Among 13 crystals that contain zinc, the search looks for a volume per atom of 18.1 Å³, within 0.4 Å³. Each candidate is calculated in turn with PBE+U in VASP 6.6.1. Already available for all candidates is the mean atomic mass:

```
candidate           mean atomic mass (u)
YZnCr3O8 (P3m1)                       34
Eu4Zn12Pd (Im-3m)                     88
EuZn4Co (Pmma)                        79
KZnFeF6 (Imma)                        30
Mn9Zn2CdO16 (C2)                      35
Zn3Cr4CdO12 (Im-3)                    35
GdY4Zn5 (P4/mmm)                      84
Mn2ZnCo2O8 (C2)                       32
Eu3Zn10Rh (Pmmm)                      87
Zn3FeCo3O8 (C2/m)                     37
K2Zn2CoO4 (C2/c)                      37
Sr2Zn2CoF10 (C2/m)                    37
EuZn3Cu2 (Pnma)                       79
```

The choice is guided by earlier results for crystals that contain zinc: where the mean atomic mass is higher, the volume per atom is mostly larger as well. First: Eu4Zn12Pd, with a volume per atom of 21.0 Å³. The result exceeds the target, so the search moves to a lower mean atomic mass: EuZn4Co (79 u) yields 18.2 Å³. The match to 18.1 Å³ identifies this crystal as the one sought. Two runs were made in all.